Target: a change in volume per atom of -13.4 % for BeSO4 (I-4), within 1.0 %. The setting varied is pressure, and each run uses r2SCAN in GPAW 26.7.0. Calculations are restricted to 4, 8, 12 and 16 GPa, with no values in between.

First run: -9.7 % at 4 GPa. The search began at one end of the range, where the value came out too high. Moving to the only side left, 8 GPa gives -16.0 %. No available setting gives -13.4 % within the tolerance. The neighbouring settings 4 GPa and 8 GPa bracket it, and 8 GPa is the closer, with -16.0 %. On a straight line between them, the target is reached at about 6.3 GPa.